Finding the thickness of a film with (11-20) faces that gives TaCu (WC type) a target density of states near the Fermi level

To find the thickness of a film with (11-20) faces at which TaCu (WC type) has a density of states near the Fermi level of 1.047 states/eV per atom (within 0.020 states/eV per atom), I ran a series of PBE calculations in VASP. Please keep in mind that only 5.6, 7, 8.4 and 9.8 Å can be computed. Intermediate settings are not accessible.

At 9.8 Å, the calculation gives 0.818 states/eV per atom. Since the starting point was an extreme setting and the result was too low, the search can only move in one direction. The next candidate is 8.4 Å, and it yields 0.961 states/eV per atom. The last step went the right way but not far enough, so the next run was at 5.6 Å, further on. It gave 1.145 states/eV per atom. The results at 5.6 Å and 8.4 Å are on either side of the target. A run at 7 Å, in between, gave 1.044 states/eV per atom. The result is within the tolerance, which ends the search after four runs.